Which of 9 crystals of space group Ibam has an effective hole mass of 0.38 mₑ within 0.09 mₑ is determined by PBE calculations in VASP, one candidate at a time. From earlier calculations, the candidates have the following minimum direct gaps.

\begin{tabular}{lr}
\hline
candidate & minimum direct gap (eV) \\
\hline
Na2CdAu4S4 & 1.90 \\
KAuTe5 & 0.53 \\
ZnSiO3 & 3.54 \\
Na2ZnS2 & 2.37 \\
K2TiAs2 & 0.34 \\
Cs2CdAu4S4 & 2.15 \\
Na2ZnSe2 & 1.80 \\
LiAg3O2 & 0.76 \\
Sr2SCl2 & 3.19 \\
\hline
\end{tabular}

In crystals of space group Ibam, earlier results link a larger minimum direct gap mostly to a larger effective hole mass. This trend guides which candidate comes next.

Na2ZnSe2 comes first and gives 0.53 mₑ. Too high, so we move to a smaller minimum direct gap: LiAg3O2, with 0.76 eV, gives 0.58 mₑ. Against the rule of thumb, LiAg3O2 moved the result away from the target. The minimum direct gap is not all that counts, and the search goes on. Since the value exceeds the target, KAuTe5 follows, with a smaller minimum direct gap (0.53 eV) and a result of 0.38 mₑ. The result is within tolerance, and the search ends with this crystal after three runs.